Using VASP with r2SCAN, I went through 9 crystals of three elements one at a time to find one with a volume per atom of 11.0 Å³, within 0.8 Å³. The candidates, with their mean atomic mass, which is known already:

```
candidate,structure,mean atomic mass (u)
Rb2Pd3Te4,Fddd,111
NbGaO4,C2/m,38
SnPb3F12,P4/mmm,61
Zr2TlC,P6_3/mmc,100
HfNb3N4,Pmm2,64
Si6GeSn,Amm2,45
Ge6Te5Se,Cm,96
K3Ag3Bi2,P-6m2,107
MgZnSe2,I-42d,62
```

Guide for the choice: in earlier results for crystals of three elements, those with a higher mean atomic mass mostly also have a larger volume per atom.

1. First candidate: Zr2TlC. Its volume per atom comes out at 18.6 Å³.
2. The result is above the target, so the next candidate should have a lower mean atomic mass. HfNb3N4 has 64 u and comes out at 10.9 Å³.

That is the one. Finished after two runs.